We ask what strain along [001] under uniaxial stress brings the volume per atom of Ni3PdSi4 (Pm) to 12.86 Å³, allowing a deviation of 0.01 Å³. The answer is sought through calculations with SevenNet-l3i5 in SevenNet 0.13.0. It should be kept in mind that the available settings are restricted to -1.2, 0, +1.2 and +2.4 %, and no calculation can be performed between or beyond them.

The search opens with a run at 0 %, which gives 12.89 Å³.
It is known that stretching a crystal usually gives it more volume. With the current value too high, this fixes the side on which the search must continue, and the run with -1.2 % returned 12.86 Å³.
The value is within the tolerance, so the search stops at this point.